## Choice of the biaxial strain in the (0001) plane for a prescribed volume per atom of Zn2Cd3HgSe6 (P3m1)

At which biaxial strain in the (0001) plane does Zn2Cd3HgSe6 (P3m1) attain a volume per atom of 27.43 Å³ (tolerance 0.04 Å³)? This is addressed with PBE calculations performed in GPAW. Calculations are available only at the following settings: -0.75, 0, +0.75 and +1.5 %.

The first run, at 0 %, gives 27.71 Å³. The result so far is too high. Given that stretching a crystal usually gives it more volume, −0.75 % is chosen next and yields 27.44 Å³. This lies within the tolerance, and the search ends.